## Search among crystals that contain sodium for a target band gap

We set out to find which of 14 crystals that contain sodium has a band gap of 7.8 eV, within 0.3 eV, calculating the band gap with r2SCAN+rVV10 in the unnamed code for one candidate at a time. For each of the candidates, the volume per atom is available from previous calculations, as shown below.

| candidate | structure | volume per atom (Å³) |
|---|---|---|
| NaLi3F4 | Pm-3m | 9.173 |
| NaBiO3 | R-3 | 14.066 |
| Na2MoO4 | spinel | 13.087 |
| NaSrLaTi4PbO12 | P-42m | 11.726 |
| NaCuSe | P4/nmm | 18.352 |
| Na9Pb4 | Cmcm | 28.633 |
| Na3LiAgBr2Cl3 | Imm2 | 21.914 |
| KNaTaNbO6 | R3 | 12.433 |
| NaLi2Sc3N3Cl3 | Cm | 14.728 |
| NaY2CuS4 | Cmcm | 21.282 |
| Na3LiF4 | Pm-3m | 11.146 |
| NaMgF3 | cubic perovskite | 11.618 |
| Na3V6N11 | P4bm | 13.655 |
| K2Na2I2O | I4/mmm | 30.031 |

The selection was guided by the trend seen earlier for crystals that contain sodium, in which a larger volume per atom mostly comes with a smaller band gap. A first calculation, for NaY2CuS4, yielded a band gap of 1.1 eV. Since the value lay below the target, the next candidate was NaLi3F4, which has a smaller volume per atom of 9.173 Å³, and its calculation returned 9.0 eV. Drawing a straight line through the two most recent results points to a volume per atom of roughly 11.012 Å³. Among the candidates left, Na3LiF4 lies closest, at 11.146 Å³, and its calculation returned 7.7 eV. That matches the target of 7.8 eV, and the search was complete.